Finding the biaxial strain in the (001) plane that gives MoSi2 (I4/mmm) a chosen in-plane stress

This search looks for the biaxial strain in the (001) plane that gives MoSi2 (I4/mmm) an in-plane stress of 10.508 GPa. The tolerance is 1.000 GPa. Each run uses r2SCAN in the unnamed code. Only -2.4, -1.2, +1.2 and +2.4 % can be used. Other settings are not available for runs.

At +1.2 %, the first calculation gives 5.726 GPa.

The value so far is too low. It is known that more stretching needs more tensile stress. The next setting is therefore +2.4 %. It gives 10.875 GPa.

The result meets the target of 10.508 GPa within the tolerance. The search stops after two runs.

Interpolated between the runs, the value would be exactly 10.508 GPa at about +2.31 %.